The question is which of 8 crystals of space group P-6m2 has a Young's modulus of 33.94 GPa. A tolerance of 1.00 GPa is allowed. Each candidate is calculated one at a time with PBE+D3(BJ) in SIESTA. The table gives the mean nearest-neighbour distance for each candidate. These values come from earlier calculations.

| candidate | mean nearest-neighbour distance (Å) |
|---|---|
| Cs3BrCl2 | 3.51 |
| Ga2TeSe | 2.53 |
| Na6BiSb | 3.09 |
| AlGaIn2O6 | 1.98 |
| Rb3BrCl2 | 3.33 |
| KSr2AsBr2 | 3.18 |
| KSr2AsCl2 | 3.11 |
| KPb2PCl2 | 3.01 |

The choice rests on earlier results for crystals of space group P-6m2. There, a larger mean nearest-neighbour distance mostly comes with a lower Young's modulus. We start with KPb2PCl2. The result is 39.70 GPa. This is too high. So a crystal with a larger mean nearest-neighbour distance comes next. That is Na6BiSb, with a mean nearest-neighbour distance of 3.09 Å. It gives 33.77 GPa. This crystal meets the target of 33.94 GPa. The search stops here.